The task is to find which of 13 crystals that contain platinum has a volume per atom of 17.649 Å³, within 0.500 Å³. The volume per atom is calculated one candidate at a time with PBE in VASP.

The table below gives the mean atomic mass of each candidate, which was known in advance.

```
candidate       structure  mean atomic mass (u)
ZnPtO3               Cmcm                  61.7
LaNiPt4              Cmmm                 163.0
Pd2Pt2Te2SeS         P3m1                 121.2
Ca2ZnPt              Amm2                  85.2
Ni2Pt2RuSi4          P3m1                  80.1
Pd3PtSi2Ge2            Pm                  89.5
CoPtGe2            Pmc2_1                  99.8
PtTe2                C2/m                 150.1
CoPdPt2Si4             Pm                  83.5
FeNiPt               Imm2                 103.2
InPt2         cubic Laves                 168.3
PtMo                 Pmma                 145.5
Nb6AlPt              Pm-3                  97.4
```

For crystals that contain platinum, earlier results suggest a trend: the mean atomic mass and the volume per atom tend to rise together, so those with a higher mean atomic mass mostly have a larger volume per atom. This guides which one to pick.

1. I started with FeNiPt, which gives 12.966 Å³.
2. Too low, so the next choice is a crystal whose mean atomic mass is higher. That is PtMo, at 145.5 u, and it comes out at 15.371 Å³.
3. This is less than the target, which points toward a higher mean atomic mass. LaNiPt4, with 163.0 u, gives 18.075 Å³.

That is close enough to 17.649 Å³, so the search stops with this crystal.